Using the unnamed code with r2SCAN+D3(BJ)-ATM, we search for the pressure at which H2C3S2 (P2_1/c) reaches a lattice parameter b of 3.7537 Å, within 0.0200 Å. Calculations are available only at the following settings: 0, 1.5, 3, 4.5 and 6 GPa.

A first run at 0 GPa yields 3.9132 Å.

The value so far is too high. Since pressure usually shortens the lattice parameters, the next setting should lie on the side this indicates, so we try 3 GPa. It gives 3.6566 Å.

A linear estimate from the last two runs puts the target at about 1.9 GPa. The nearest setting we can use is 1.5 GPa, and it gives 3.7534 Å.

With this, the target of 3.7537 Å is met within the tolerance, and the search is complete.